Finding a crystal with the wanted band gap among crystals of three elements

We look for a crystal with a band gap of 2.12 eV, give or take 0.10 eV, among 11 crystals of three elements. The band gap is computed for one candidate after another, with PBE+D3(BJ) in SIESTA. All calculations start from structures relaxed with PBEsol.

We already have the mean atomic mass for all candidates, as listed below.

| candidate | mean atomic mass (u) |
|---|---|
| AlGa2As3 (Cm) | 65 |
| HgCdTe2 (P3m1) | 142 |
| Ga3InP4 (P-4m2) | 56 |
| MgCd4Se5 (I-4m2) | 87 |
| Ga2AsP (P3m1) | 61 |
| BaLa2Cl8 (C2/m) | 64 |
| SiGe5N8 (R-3m) | 36 |
| ZnSb2O6 (P4_2/mnm) | 45 |
| MgSiO3 (C2/c) | 20 |
| Si5GeN8 (Pm) | 23 |
| Al4SnO8 (C2/m) | 27 |

Earlier results for crystals of three elements show that those with a higher mean atomic mass mostly have a smaller band gap, which helps choose where to look next.

The first candidate is Si5GeN8, and its band gap comes out as 4.04 eV. The result is too high, so the next mean atomic mass should be higher. AlGa2As3 has 65 u. It gives 0.89 eV. The linear estimate from the last two results is a mean atomic mass of about 49 u. We take ZnSb2O6, at 45 u the nearest one left, and get 0.64 eV. This time the rule of thumb did not hold: ZnSb2O6 took us further from the target. So the mean atomic mass is not all that matters here. The search goes on. With the result too low, I turned to Al4SnO8, which has a lower mean atomic mass (27 u), and obtained 3.48 eV. Following a straight line through the two latest results, we aim for a mean atomic mass of about 36 u. That points to SiGe5N8 (36 u), which gives 2.15 eV. With that, the crystal we were after is found, after five runs.